Here the goal is a Fermi velocity of 12.0 ×10⁵ m/s, to within 0.2 ×10⁵ m/s, among 8 crystals of space group R-3m. I did the calculations one by one with RPBE in SIESTA. I took the crystal structures from an earlier relaxation with PBE and did not relax them again. For each candidate I already had the mean atomic mass, shown in this table.

| candidate | mean atomic mass (u) |
|---|---|
| ScVC2 | 30.0 |
| TaWC2 | 97.2 |
| TaMoC2 | 75.2 |
| InPb | 161.0 |
| TaVC2 | 64.0 |
| Nb2SiC | 56.5 |
| CoPdO2 | 49.3 |
| In2TeC | 92.3 |

For crystals of space group R-3m, earlier results show that those with a higher mean atomic mass mostly have a higher Fermi velocity, so I used that to guide the choice.

I started with In2TeC, which gives 8.0 ×10⁵ m/s.

That is too low. The next candidate has a higher mean atomic mass. It is InPb, at 161.0 u, and it gives 11.9 ×10⁵ m/s.

This crystal is the one I was searching for.